# Isotopically pure lattice thermal conductivity at 300 K of GaSb (zinc blende) as a function of shear strain between [001] and [110]

For GaSb (zinc blende), we look for the shear strain between [001] and [110] that gives an isotopically pure lattice thermal conductivity at 300 K of 36.17 W/(m K) within 0.20 W/(m K). The isotopically pure lattice thermal conductivity at 300 K is calculated with r2SCAN, using the unnamed plane-wave code. Only the following settings can be used in a run: 0, +1.2, +2.4 and +3.6 %.

The first run, at 0 %, gives 39.76 W/(m K). The result of the first run, made at the edge of the range of settings, was above the target. This leaves settings on one side only. Of these, +1.2 % is run next, with the result 38.76 W/(m K). The linear estimate from the last two runs is about +4.3 %. At +3.6 %, the nearest available setting, the result is 36.14 W/(m K). The value is close enough to the target of 36.17 W/(m K), so no further run is needed.